### Finding the biaxial strain in the (010) plane that gives Al5CuPt2 (Pm) the wanted mean nearest-neighbour distance

I want to find the biaxial strain in the (010) plane at which Al5CuPt2 (Pm) has a mean nearest-neighbour distance of 2.6015 Å, to within 0.0040 Å. The runs use PBEsol in VASP 6.6.1. The setup allows runs at -1.5, 0, +1.5 and +3 %, with no settings in between or beyond these.

At 0 % the result is 2.5499 Å.

So far the result is too low. It is known that stretching a crystal usually moves its atoms apart. That points to +3 % as the next setting, and it gives 2.6020 Å.

The result is within the tolerance, so no further runs are needed. The search took two runs in total.